The question for this entry: at which share of Bi replaced by Mg does the transverse speed of sound of LiBi (P4/mmm) reach 3.4 km/s, within 0.1 km/s? We answer it with PET-OMat-S calculations in UPET 0.3.1. Only 0, 25, 50, 75 and 100 % are available as settings for a run.

Our first setting is 25 %. It gives 1.6 km/s. That is too low, and a single run does not tell us which way to go, so we make a second run at 50 %. It gives 2.2 km/s.

A straight line through the last two runs reaches the target at about 100 %. The nearest setting we can use is 100 %, and it gives 3.5 km/s. This is close enough to the target of 3.4 km/s, and the search stops after three runs.

The runs described above are listed below in the order in which they were made.

| share replaced (%) | transverse speed of sound (km/s) |
|---|---|
| 25 | 1.6 |
| 50 | 2.2 |
| 100 | 3.5 |